Here's the question. We have 16 indium-doped crystals. Which one has a maximum gap near the Fermi level of 0.990 eV, within 0.200 eV? We calculate the maximum gap near the Fermi level with PBEsol in VASP 6.6.1, one candidate at a time. The table below shows the change in volume per atom for each candidate. We have these from earlier calculations.

| candidate | crystal structure | defect | change in volume (%) |
|---|---|---|---|
| CdCu2SiSe4 | I-4 | In-doped, cell of 32 atoms | 1.1 |
| Si3SnC4 | P3m1 | In-doped, cell of 32 atoms | −0.2 |
| Al2Ga3As2P3 | R3m | In-doped, cell of 30 atoms | 1.6 |
| MgZnSe2 | I-42d | In-doped, cell of 32 atoms | 1.7 |
| Zn2CdHgTe4 | I-4 | In-doped, cell of 32 atoms | 1.1 |
| GaAlSb2 | Pm | In-doped, cell of 24 atoms | 1.7 |
| Al2O3 | R-3c | In-doped, cell of 40 atoms | 3.0 |
| BN | zinc blende | In-doped, cell of 54 atoms | 5.2 |
| MgSiN2 | R-3m | In-doped, cell of 28 atoms | 4.7 |
| Al2CdSe4 | I4_1/amd | In-doped, cell of 28 atoms | 1.0 |
| MgZn2CdS4 | R3m | In-doped, cell of 32 atoms | 2.7 |
| AlN | wurtzite | In-doped, cell of 36 atoms | 2.3 |
| AlGa2SbAs2 | Imm2 | In-doped, cell of 30 atoms | 1.4 |
| MgSe2O5 | Pbcn | In-doped, cell of 32 atoms | 4.1 |
| Al2SiO5 | Pnma | In-doped, cell of 32 atoms | 2.6 |
| AlGa3O6 | R3 | In-doped, cell of 40 atoms | 2.9 |

Here is a useful trend. Among indium-doped crystals, when the change in volume per atom is larger, the maximum gap near the Fermi level is mostly larger too. Earlier results show this. We follow it.

Let's begin with In-doped AlGa3O6. We get 2.894 eV.

The value is too high, so we move to a smaller change in volume per atom. We take In-doped CdCu2SiSe4 (1.1 %) and get 0.219 eV.

Linear estimate: a change in volume per atom of about 1.6 %. Closest remaining: In-doped Al2Ga3As2P3, at 1.6 %. Value: 1.007 eV.

That matches 0.990 eV. This is the one. It took three runs.